In this section, 9 bismuth-doped crystals that contain tellurium were searched for one with a substitution energy of −0.215 eV to within 0.030 eV. The runs were made one after another with PET-OMat-S+D3(BJ) in UPET 0.3.1. Earlier calculations had already given the distance to the site's neighbours for every candidate. These values are collected below.

```
candidate,crystal structure,defect,mean distance to neighbours (Å)
As2Te3,R-3m,"Bi-doped, cell of 35 atoms",3.073
Mo2TeSe3,P3m1,"Bi-doped, −1.5% biaxial strain in the (0001) plane, cell of 24 atoms",2.835
W2TeSe3,P3m1,"Bi-doped, cell of 24 atoms",2.872
Ga2In2TeSe3,P3m1,"Bi-doped, cell of 32 atoms",2.936
ZnCdTeSe,R3m,"Bi-doped, cell of 28 atoms",2.924
Ga4TeSe2S,P3m1,"Bi-doped, cell of 32 atoms",2.750
MoTeSe,P-6m2,"Bi-doped, cell of 24 atoms",2.858
Ga2TeSe,R3m,"Bi-doped, −1.2% biaxial strain in the (0001) plane, cell of 28 atoms",2.715
Mo2TeS3,P3m1,"Bi-doped, cell of 24 atoms",2.902
```

Among bismuth-doped crystals that contain tellurium, a larger distance to the site's neighbours had mostly gone with a lower substitution energy in earlier results. The choice of candidates followed this trend.

For Bi-doped MoTeSe, the first candidate, the substitution energy was 1.069 eV. Too high a value led to Bi-doped As2Te3, whose distance to the site's neighbours of 3.073 Å was larger. The calculation gave −0.216 eV. The crystal examined last was accordingly the one being looked for.